# Choosing the strain along [0001] under uniaxial stress that gives RbSn2P3O12 (R-3) a target band gap

Problem: at which strain along [0001] under uniaxial stress does the band gap of RbSn2P3O12 (R-3) reach 3.60 eV, within 0.01 eV? We answer this with PBEsol calculations in VASP. Calculations are available only at the following settings: -0.8, 0, +0.8 and +1.6 %.

To start, we try 0 %, which gives 3.64 eV. The value is too high, but one result does not show the direction. A second run at +0.8 % gives 3.60 eV. This is within the tolerance, so the search ends.